### Finding the pressure at which OsAsP (Pmn2_1) reaches a target lattice parameter a

The goal is a lattice parameter a of 2.9434 Å for OsAsP (Pmn2_1), within 0.0030 Å, by adjusting the pressure. The runs below were done with PBE in the unnamed plane-wave code. Of all the settings one might want, only 0, 2, 4, 6 and 8 GPa can actually be computed.

The first run, at 0 GPa, gives 2.9958 Å. Here it helps to recall that pressure usually shortens the lattice parameters. The value is currently too high, so the next run uses 4 GPa and gives 2.9676 Å. Fitting a straight line to the last two runs gives roughly 7.4 GPa. Taking the nearest available setting, 8 GPa, the result is 2.9422 Å. That falls within the tolerance around the target, which ends the search.